## The shear modulus of crystals that contain iron: a targeted screening

Among 9 crystals that contain iron, we seek one whose shear modulus equals 82.8 GPa within 1.0 GPa, evaluating the candidates one after another with EAM in LAMMPS 22 Jul 2025.

For each candidate, the mean nearest-neighbour distance has already been calculated, and these values are collected in the following table.

```
candidate           mean nearest-neighbour distance (Å)
Fe7Ni (Cmmm)                                     2.4723
FeCo2Ni3 (P4mm)                                  2.4993
Fe3Ni7Pt2 (Pmmm)                                 2.5044
Fe2CoNi (I4/mmm)                                 2.5141
Fe2CoPt (Cmcm)                                   2.4434
Fe4CoNi5 (P4/mmm)                                2.5071
Fe3Co4Ni5 (P4/mmm)                               2.5057
Fe14CoPd (Pm-3m)                                 2.4679
Fe2NiPt (Pmmm)                                   2.4974
```

Earlier results for crystals that contain iron show that those with a larger mean nearest-neighbour distance mostly have a lower shear modulus, and this guided the choice of candidates.

The first candidate is Fe3Ni7Pt2, whose shear modulus comes out as 61.0 GPa. Since the result lies below the target, we turn to a crystal with a smaller mean nearest-neighbour distance, namely Fe14CoPd (2.4679 Å), which yields 77.0 GPa. To raise the result, we choose a crystal with a smaller mean nearest-neighbour distance, Fe2CoPt at 2.4434 Å, which gives 82.9 GPa. Its value matches the target of 82.8 GPa within the tolerance, so this crystal is the one the search was looking for.